Finding a target band gap among crystals of three elements

The aim was to find which of 11 crystals of three elements had a band gap of 2.3 eV, within 0.1 eV. The band gap was calculated for one candidate at a time with PBEsol+D3(BJ) in SIESTA 5.4.2. The structures used here had first been relaxed with PBE+D3(BJ). The following table lists the mean atomic mass of each candidate, which was known before any calculation.

```
candidate          mean atomic mass (u)
Ga4TeSe3 (P3m1)                   80.43
BiSbS3 (R3m)                      85.38
Sn4SeS7 (Cm)                      64.85
Sb2Te2Se (R-3m)                  115.54
Bi3SbTe6 (Pm)                    151.43
AlB2N3 (P6_3/mmc)                 15.10
AlB3N4 (Pmm2)                     14.43
Ga4Se3S (P3m1)                    68.48
InBiTe3 (C2/m)                   141.32
GaInSe2 (P-3m1)                   85.62
SbSeI (Pnma)                     109.21
```

Among crystals of three elements, a higher mean atomic mass mostly went with a smaller band gap in earlier results, and the search made use of this.

First, BiSbS3 was calculated, giving 0.3 eV. The value fell short of the target, so the search moved to a lower mean atomic mass, taking AlB3N4 (14.43 u). It gave 2.3 eV. This crystal satisfied the target within the tolerance, and no further candidates were checked.